# A search of crystals that contain silver for a specified volume per atom

From 14 crystals that contain silver, a crystal is to be identified whose volume per atom is 18.5 Å³, within 0.5 Å³. The volume per atom is obtained one candidate at a time from PBE+D3(BJ) calculations in SIESTA 5.4.2. The candidates are listed below together with their known mean atomic mass.

| candidate | structure | mean atomic mass (u) |
|---|---|---|
| KAgGeF6 | F-43m | 37.07 |
| AgGaS2 | R3m | 60.43 |
| CuAgIBr | R3m | 94.56 |
| In4Ag3AuI4N4 | C2 | 96.47 |
| Ba2AgSb | Heusler | 126.07 |
| AlAgSe2 | I-42d | 73.20 |
| Al2CuAgSe4 | I-4 | 67.66 |
| NaAgGeS3 | P2_1 | 49.95 |
| KAgO | I4/mmm | 54.32 |
| BaAgTeF | P4/nmm | 97.95 |
| KAgSiF6 | F-43m | 32.12 |
| Ag2O | Pn-3m | 77.25 |
| AlAgS2 | P3m1 | 49.74 |
| Ag2CO3 | P6_3/mmc | 45.96 |

Earlier results for crystals that contain silver show that those with a higher mean atomic mass mostly have a larger volume per atom. This guides the choice of candidates.

1. Starting with KAgO, the calculated volume per atom is 22.0 Å³.
2. To lower the result, the search moves to a lower mean atomic mass: KAgGeF6, with 37.07 u, gives 17.4 Å³.
3. The last two results suggest, by a linear estimate, a mean atomic mass of about 41.20 u. Ag2CO3 is closest among those left, at 45.96 u. It yields 13.7 Å³.
4. The value for Ag2CO3 departs from the target, contrary to expectation from the mean atomic mass. Other factors evidently play a part. The search proceeds. Since the value is too low, a candidate with a higher mean atomic mass is chosen, namely NaAgGeS3 (49.95 u). The calculation gives 23.7 Å³.
5. The result lies above the target. The next choice is therefore AlAgS2, whose mean atomic mass of 49.74 u is lower. Its result is 18.2 Å³.

The result matches the target of 18.5 Å³ within the tolerance, so this crystal is the one looked for, found after five runs.